## Screening crystals that contain hafnium for a given value of minimum direct gap

Among 12 crystals that contain hafnium, the aim is to find a crystal with a minimum direct gap of 3.50 eV, within 0.10 eV. The calculations use PBEsol in Quantum ESPRESSO and treat one candidate at a time. The table below collects the formation energy of the candidates, as found in earlier calculations.

| candidate | structure | formation energy (eV/atom) |
|---|---|---|
| Sr2HfTiO6 | I4/m | -3.370 |
| KHf2BiO6 | Amm2 | -2.742 |
| HfTiPb2O6 | Pmm2 | -2.511 |
| Hf2SN2 | P6_3/mmc | -1.920 |
| HfTiGe2O6 | P4/mmm | -2.120 |
| Sr2ZrHfO6 | Fm-3m | -3.378 |
| Zr2HfTiSe8 | Amm2 | -1.145 |
| HfSi3O8 | C222 | -2.820 |
| SrCaHf2O6 | P4mm | -3.401 |
| SrHfO3 | Pnma | -3.471 |
| Ba2SrHf3O9 | Cmmm | -3.446 |
| HfSi2SnO8 | Immm | -2.584 |

Since earlier results for crystals that contain hafnium show that those with a higher formation energy mostly have a smaller minimum direct gap, the formation energy of each candidate offered a guide to where its minimum direct gap would lie.

The first result is that of Ba2SrHf3O9: 3.82 eV.

The result is too high. Turning to a higher formation energy, the next candidate is Sr2HfTiO6 (-3.370 eV/atom), which gives 2.82 eV.

The result is too low. Turning to a lower formation energy, the next candidate is SrCaHf2O6 (-3.401 eV/atom), which gives 4.00 eV.

This is above the target, and Sr2ZrHfO6 is chosen next for its higher formation energy of -3.378 eV/atom. It yields 3.52 eV.

The search ends here, as this crystal is the one that was looked for.